## Which pressure gives GaAlN2 (Pmn2_1) the density we want

For GaAlN2 (Pmn2_1), I searched for the pressure that gives a density of 4.874 g/cm³, within 0.007 g/cm³. The runs used SevenNet-l3i5+D3(BJ) in SevenNet. I can only run it at 0, 2, 4 and 6 GPa.

The first run, at 0 GPa, gives 4.734 g/cm³. Right now the value is too low. Since pressure raises the density, I moved to 4 GPa. The value there is 4.830 g/cm³. A linear estimate through the last two runs points to about 5.8 GPa. 6 GPa is the nearest setting available, and it gives 4.875 g/cm³. That result meets the target within the tolerance. No further runs are needed.

The table below lists every run in the order it was done.

| pressure (GPa) | density (g/cm³) |
|---|---|
| 0 | 4.734 |
| 4 | 4.830 |
| 6 | 4.875 |